Tuning the transverse strain of TiVSi4 (P2/c) by strain along [100] under uniaxial stress

The question addressed is which strain along [100] under uniaxial stress gives TiVSi4 (P2/c) a transverse strain of −0.37 % to within 0.08 %. The answer comes from a series of CHGNet 0.3.0 calculations in the chgnet package. No runs can be made between the listed settings, which are -2, -1, +1 and +2 %.

The search begins at +2 %, where the calculation gives −0.83 %.

The latest result is too low. The next setting is taken from the side indicated by the fact that a crystal that is stretched in one direction usually shrinks across it, so the search proceeds to −1 %, where the value is 0.42 %.

A straight line through the last two runs reaches the target at about +0.9 %. The nearest available setting is +1 %, which gives −0.42 %.

The value is close enough to the target, and the workflow ends the search at this point.